The aim is the pressure at which the density of LaFeAsO (P4/nmm) comes to 7.79 g/cm³, within 0.05 g/cm³. The runs use PBEsol in SIESTA 5.4.2. No setting other than 0, 4, 8, 12 and 16 GPa can be run.

Run one, at 0 GPa: 7.10 g/cm³. The value so far is too low. Since pressure raises the density, the next run uses 4 GPa, which gives 7.37 g/cm³. A straight line through the last two runs reaches the target at about 10.2 GPa. The nearest available setting, 12 GPa, gives 7.81 g/cm³. That result meets the target of 7.79 g/cm³ within the tolerance. The search stops after three runs.